## Search among crystals that contain hafnium for a specified band gap

The aim is to find which of 16 crystals that contain hafnium has a band gap of 1.70 eV, to within 0.20 eV. The band gap is calculated for one candidate at a time with PBEsol in SIESTA 5.4.2. Structural relaxation was carried out separately, with r2SCAN, before the present calculations were run.

The search is guided by the mean atomic mass, which is already known for all candidates:

```
candidate   structure  mean atomic mass (u)
Sr3HfSnO7        I4mm                 56.00
Hf3O             R-3c                137.87
HfSi3O8          P3m1                 32.56
HfSnPb2O6        Pmm2                 80.76
ZrHf2SiO8        C222                 50.36
Hf2WGeO8           P2                 61.79
HfSnO4         I4_1/a                 60.20
HfTaNbN3         P3m1                 82.39
Sr2ZrHfP4        Imma                 71.11
Sr3Hf2TiO9     P4/mmm                 54.11
Hf3N4           I-43d                 84.50
ZrHf2TiSi4       Pmm2                 76.05
Hf3Si2         P4/mbm                118.33
Hf2MoN3         P-3m1                 82.49
Zr3HfO8         I-42m                 48.35
NaLaHf2O6      P4/mmm                 61.49
```

In earlier work on crystals that contain hafnium, those with a higher mean atomic mass were mostly found to have a smaller band gap. Candidates are picked with this in mind. Hf3O is taken first, and its band gap is 0.00 eV. This is too low, so a crystal with a lower mean atomic mass comes next: Hf3Si2, whose mean atomic mass is 118.33 u. It gives 0.00 eV. With the value below the target, a candidate with a lower mean atomic mass is needed, and Hf3N4 (84.50 u) gives 1.72 eV. This is the crystal that was sought, and the search ends here.